At which share of As replaced by P does the longitudinal speed of sound of Al2SbAs (Pmm2) reach 5.222 km/s, within 0.030 km/s? Calculations with PET-OMat-S in UPET are used to find out. Calculations are available only at 0, 33.3, 66.7 and 100 %.

A first calculation at 0 % yields 5.084 km/s.

A value too low at the extreme setting leaves settings on one side only. Of these, 33.3 % comes next. Its result is 5.222 km/s. The target was 5.222 km/s. This result is within the tolerance, so no further run is needed.